Calculations with PBEsol in VASP were run on one candidate at a time to find which of 11 point defects in crystals that contain nitrogen had a defect formation energy of 9.7 eV, within 0.3 eV. Earlier calculations had already given outward shift of the neighbours for every candidate. These values are listed below.

```
candidate	crystal structure	defect	mean outward shift of neighbours (Å)
Ti2CN	P4/mmm	Ti vacancy (next to 4 C and 2 N), cell of 31 atoms	0.049
Zr2CN	P4/nmm	N vacancy, cell of 31 atoms	0.076
LiH2N	I-4	H vacancy (site 2 of 2), cell of 31 atoms	0.042
Sc3In2N5	C2/m	N vacancy (next to 3 In and 3 Sc), cell of 29 atoms	0.039
ScAl2N3	P3m1	N-on-Al antisite (site 2 of 2), cell of 24 atoms	0.018
ZrMoN2	P-6m2	N vacancy, −0.5% biaxial strain in the (0001) plane, cell of 35 atoms	-0.010
ZrHfN2	P-6m2	Zr vacancy, cell of 35 atoms	0.090
B5As2N3	R3m	N vacancy (site 3 of 3), cell of 39 atoms	-1.550
YSc2InN4	R3m	Sc vacancy (site 1 of 2), cell of 31 atoms	0.150
Ti4CN3	R-3m	C-on-N antisite (site 2 of 2), cell of 32 atoms	-0.006
Ga3AlN4	Pm	Al-on-Ga antisite (site 1 of 3), cell of 32 atoms	-0.046
```

The choice was guided by earlier results for point defects in crystals that contain nitrogen: in most of them, a larger outward shift of the neighbours came with a higher defect formation energy.

The first candidate was the Zr vacancy in ZrHfN2, with a defect formation energy of 4.4 eV.

The value was too low. The search moved to a larger outward shift of the neighbours with the Sc vacancy in YSc2InN4 (0.150 Å), which gave 9.8 eV.

This crystal was within the tolerance of the target, and the search ended after two runs.